Our question concerns ZrO2 (Pca2_1): what biaxial strain in the (100) plane brings its minimum direct gap to 3.692 eV, give or take 0.010 eV? To find out, we run PBEsol+D3(BJ) calculations in the unnamed code. All calculations start from structures that were relaxed with PBE in a previous step. Only 0, +1, +2 and +3 % are available as settings for the runs, and any answer must be chosen from among them.

The first calculation, at +2 %, yields 3.829 eV.
The value lies above the target. Since one run does not show the direction, we try 0 % next, which gives 3.915 eV.
This step took us the wrong way. On the other side, at +3 %, the calculation gives 3.688 eV.
This lies within the tolerance of the target, so the search ends here.
An interpolation between the runs places the exact value of 3.692 eV at about +2.97 %.

For reference, all of these runs are collected in the following table in the order they were made.

```json
[
  {"strain (%)": 2, "minimum direct gap (eV)": 3.829},
  {"strain (%)": 0, "minimum direct gap (eV)": 3.915},
  {"strain (%)": 3, "minimum direct gap (eV)": 3.688}
]
```